The question is which of 12 crystals that contain zirconium has a shear modulus of 94 GPa, within 3 GPa. The shear modulus is calculated with PET-OMAD-S in UPET, one candidate at a time. The table below lists the mean nearest-neighbour distance of every candidate, taken from earlier calculations.

| candidate | mean nearest-neighbour distance (Å) |
|---|---|
| ZrHfGe2 (P4/mmm) | 2.69 |
| Sc2ZrAs2Se2 (Pmmm) | 2.67 |
| ZrHf3P3C (Amm2) | 2.44 |
| ZrSnSe4 (I-4) | 2.54 |
| ZrCd3 (I4/mmm) | 3.00 |
| ZrTaSi2 (Pmmm) | 2.65 |
| ZrTiV2Si8 (C222) | 2.51 |
| MgZr2N3Cl (P4/mmm) | 2.21 |
| ZrTi2TaSi4Ge4 (C222) | 2.59 |
| ZrTiSi2 (P-6m2) | 2.53 |
| Zr2MoN3 (P-3m1) | 2.22 |
| MgZr2BrN3 (P4/mmm) | 2.24 |

Earlier results for crystals that contain zirconium show that those with a larger mean nearest-neighbour distance mostly have a lower shear modulus. The choice of candidate follows this rule.

1. Starting with ZrHfGe2, the result is 55 GPa.
2. The result is too low, which points to a smaller mean nearest-neighbour distance. The next candidate is therefore ZrHf3P3C, with a mean nearest-neighbour distance of 2.44 Å, and it gives 88 GPa.
3. This result is too low, so a crystal with a smaller mean nearest-neighbour distance is taken next: MgZr2BrN3, with a mean nearest-neighbour distance of 2.24 Å. It gives 75 GPa.
4. The rule of thumb fails for MgZr2BrN3, whose result moved away from the target, so more than the mean nearest-neighbour distance is at work. The search goes on. Since the result is too low, MgZr2N3Cl is taken next, with its smaller mean nearest-neighbour distance of 2.21 Å. It gives 93 GPa.

This crystal is therefore the one sought, found after four runs.